Target: a band gap of 0.28 eV, within 0.06 eV, among 11 crystals of space group Cm. Calculations are PBEsol+D3(BJ) in Quantum ESPRESSO, one candidate per run. All geometries come from an earlier relaxation with PBEsol. I list the known mean atomic mass of every candidate here:

```json
[
  {"candidate": "AlGaInSb3", "mean atomic mass (u)": 96.1},
  {"candidate": "AlGaInP3", "mean atomic mass (u)": 50.7},
  {"candidate": "Al3InAs3N", "mean atomic mass (u)": 54.3},
  {"candidate": "Cd2TeSe", "mean atomic mass (u)": 107.8},
  {"candidate": "Al4As3P", "mean atomic mass (u)": 45.5},
  {"candidate": "Mg2SiGeO6", "mean atomic mass (u)": 24.5},
  {"candidate": "Mg4Te2SeS", "mean atomic mass (u)": 57.9},
  {"candidate": "Mg2GeSnO6", "mean atomic mass (u)": 33.6},
  {"candidate": "GaInAs2", "mean atomic mass (u)": 83.6},
  {"candidate": "AlGa2InSe6", "mean atomic mass (u)": 75.5},
  {"candidate": "La4B2N2O3", "mean atomic mass (u)": 59.4}
]
```

From what I have seen before for crystals of space group Cm, the band gap tends to fall as the mean atomic mass rises. I pick candidates on that basis.

First run: Al4As3P, with a band gap of 1.58 eV. To bring the value down I chose AlGaInSb3, whose mean atomic mass of 96.1 u is higher. Its result is 0.25 eV. This is within tolerance, so the search ends here after two runs.